### Picking one of the crystals that contain tungsten by its mean nearest-neighbour distance

Here we search among crystals. There are 10 crystals that contain tungsten to choose from. We want a mean nearest-neighbour distance of 2.64 Å (within 0.03 Å). Each calculation uses UPET 0.3.1 with PET-MAD-S 1.6 and covers one candidate. To guide the choice, we use the mean atomic mass. It is known for all candidates, as listed below.

| candidate | structure | mean atomic mass (u) |
|---|---|---|
| WMoO6 | P2_1 | 46.97 |
| TiWN2 | Pmm2 | 64.93 |
| RbWAs2F | P4/mmm | 87.63 |
| Ti2WSi6 | C222 | 49.79 |
| ZrWN | P3m1 | 96.36 |
| HfWO4 | Pmn2_1 | 71.05 |
| Ta3WO8 | Pmmm | 71.22 |
| WMoN2 | C2/m | 76.95 |
| IrW | Pmma | 188.03 |
| HfWSi4 | F222 | 79.11 |

We can use a trend seen in crystals that contain tungsten. Those with a higher mean atomic mass mostly have a larger mean nearest-neighbour distance.

1. Our first calculation is for Ta3WO8. It gives 2.00 Å.
2. With the result below the target, the search moved to IrW, whose mean atomic mass is higher at 188.03 u, and obtained 2.72 Å.
3. Too high, so the next pick has a lower mean atomic mass. That is ZrWN, at 96.36 u, and it comes out at 2.18 Å.

The search is over, and it found no match. Keep in mind what the rule told us. The wanted mean atomic mass lies between 96.36 u and 188.03 u. Every untried candidate falls outside this range. For reference, IrW gave the closest result, 2.72 Å.